**The share of Ag replaced by Cu at which Ag (hcp) reaches a set volume per atom**

Runs with SevenNet-0 in SevenNet 0.13.0 are used to find the share of Ag replaced by Cu at which Ag (hcp) reaches a volume per atom of 14.75 Å³. A deviation of up to 0.30 Å³ is accepted. Calculations are available only at 0, 25, 50, 87.5 and 100 %.

A first calculation at 25 % yields 16.55 Å³. The target is lower than this. To learn which way to go, a second run is made at 87.5 %. It yields 12.60 Å³. A linear estimate from the last two runs puts the target near 53 %. The closest setting that can be used is 50 %. The run there gives 14.94 Å³. This is within the tolerance. The search ends here.